## Which share of Ag replaced by Na yields the wanted longitudinal speed of sound in LiAg3O2 (Ibam)

The goal is the share of Ag replaced by Na at which LiAg3O2 (Ibam) has a longitudinal speed of sound of 3.87 km/s, to within 0.05 km/s. Each run uses MACE-MPA-0 in MACE. Calculations can be done for 33.3, 66.7, 83.3 and 100 % and for no other setting.

A first calculation at 100 % gives 4.87 km/s. The result is too high, and the first run sat at the edge of the range. So only one direction is left. Running 83.3 % gives 4.63 km/s. A straight line through the last two results points to 30 %. The nearest setting we can use is 33.3 %. It gives 3.84 km/s. That is within the tolerance, so no further run is needed. Total: three runs.